# Tuning the volume per atom of Ga4TeSe2S (R3m) through the strain along [11-20] under uniaxial stress

For Ga4TeSe2S (R3m), the strain along [11-20] under uniaxial stress is varied until the volume per atom reaches 24.819 Å³ within 0.020 Å³, with each run calculated by PBE+D3(BJ) in VASP. The choice is limited to -2.25, -1.5, -0.75 and 0 %, because runs were possible only at these settings.

A first run at 0 % results in 24.923 Å³.

Up to this point the value was too high. It is known that stretching a crystal usually gives it more volume, so the search moved to −0.75 % and obtained 24.825 Å³. The difference from the target is within the tolerance, and the search was complete after two runs.